For Al (fcc), the pressure is varied until the entropy at 298 K equals 24.41 J/(K·mol of atoms) within 0.20 J/(K·mol of atoms). All runs use PBEsol in VASP. The available settings are limited to 0, 3, 6 and 12 GPa.

A first run at 0 GPa gives 26.69 J/(K·mol of atoms). The result from the first run, made at one end of the settings, is too high. The search is thus confined to one side, and 3 GPa follows. The value obtained is 25.18 J/(K·mol of atoms). The direction was right, the step too short. The next run, at 6 GPa, gives 23.95 J/(K·mol of atoms). A target of 24.41 J/(K·mol of atoms) falls between the results of the adjacent settings 3 GPa and 6 GPa. Both miss the tolerance. The best available is 6 GPa, at 23.95 J/(K·mol of atoms). The target is reached at about 4.9 GPa on a straight line between the two results.